**Step by step: reaching a chosen volume per atom in ZnSnSb2 (I-42d) by changing the biaxial strain in the (001) plane**

At which biaxial strain in the (001) plane does the volume per atom of ZnSnSb2 (I-42d) reach 32.48 Å³, within 0.05 Å³? We answer this with calculations using SevenNet-0 in SevenNet 0.13.0. Runs are available at -1.2, 0, +1.2 and +2.4 % and at no other settings.

A first calculation at +2.4 % yields 33.08 Å³. The value so far is too high. We know that stretching a crystal usually gives it more volume, so the next setting to try is +1.2 %. It gives 32.87 Å³. A straight line through the last two runs reaches the target at about -1.0 %. The nearest available setting is -1.2 %, which gives 32.39 Å³. One result at -1.2 % is on one side of the target and one at +1.2 % on the other, so we try 0 % in between and get 32.64 Å³. This search does not succeed. The neighbouring settings -1.2 % and 0 % give results on either side of the target of 32.48 Å³, but both are outside the tolerance. The closer result belongs to -1.2 %, at 32.39 Å³. Joining the two results with a straight line, we would expect the target at about -0.8 %.